At which biaxial strain in the (001) plane does the in-plane stress of Fe2Ni3Pt3 (P4mm) reach 0.560 GPa, within 0.100 GPa? This is answered with EAM calculations in LAMMPS. Calculations can be carried out only at the following settings: -1.5, -0.75, +0.75 and +1.5 %.

Starting at -0.75 %, the result is -0.806 GPa. It is known that more stretching needs more tensile stress. With the current value too low, the search moves to +1.5 %, and the run returns 0.994 GPa. Drawing a straight line through the last two results points to about +0.96 %. At +0.75 %, the nearest setting available, the result is 0.601 GPa. That result lies within the tolerance, so the search stops here after three runs.